The aim here is a density of 6.051 g/cm³ for TaAlO4 (Cmc2_1), to within 0.010 g/cm³, by adjusting the strain along [001] under uniaxial stress. Each trial is a calculation with PBE in the unnamed code. The calculations can only be carried out at a fixed set of settings, namely -3, -1.5, 0, +1.5 and +3 %.

At 0 %, the starting point, the result is 6.146 g/cm³.

The value so far is too high. Since stretching a crystal usually lowers its density, the next setting to try is +3 %, on the side this points to. It gives 6.046 g/cm³.

At +3 % the result is 6.046 g/cm³, which meets the target of 6.051 g/cm³. The search took two runs.